Selection among crystals of three elements by band gap

The aim is to identify, among 15 crystals of three elements, a crystal whose band gap is 3.874 eV within 0.200 eV. Candidates are calculated sequentially with r2SCANh, using VASP 6.6.1. Geometries were taken from a prior relaxation with PBE.

The mean atomic mass of each candidate is already known and is listed below.

| candidate | structure | mean atomic mass (u) |
|---|---|---|
| TiPtGe | half-Heusler | 105.19 |
| LiNbO3 | R3c | 29.57 |
| AlBN2 | P3m1 | 16.45 |
| Sc2PbTe4 | Pnma | 115.36 |
| GaCuO2 | P6_3/mmc | 41.32 |
| K2ClF | P4/mmm | 33.16 |
| Cd4Te3Se | R3m | 113.93 |
| Rb5ICl4 | P4/mmm | 69.60 |
| BaTeO4 | I4_1/a | 54.82 |
| ScInO3 | P6_3/mmc | 41.55 |
| ZnCdTe2 | P-4m2 | 108.25 |
| SiGeO4 | P-42_1m | 27.45 |
| SrSnO3 | I4/mcm | 50.87 |
| GeSnO3 | Amm2 | 47.87 |
| Ba2MgBr6 | P-3m1 | 86.49 |

Among crystals of three elements, a higher mean atomic mass has in earlier results mostly gone with a smaller band gap, and the choice is made accordingly.

Sc2PbTe4 is calculated first. Its band gap is 1.412 eV. This is below the target, so a crystal with a lower mean atomic mass is taken next: Rb5ICl4, with a mean atomic mass of 69.60 u. It gives 5.028 eV. The last two results, taken on a straight line, reach the target at a mean atomic mass of approximately 84.20 u. The candidate closest to this value is Ba2MgBr6 (86.49 u), for which the result is 3.923 eV. This meets the target within the tolerance, and the crystal sought is thus identified.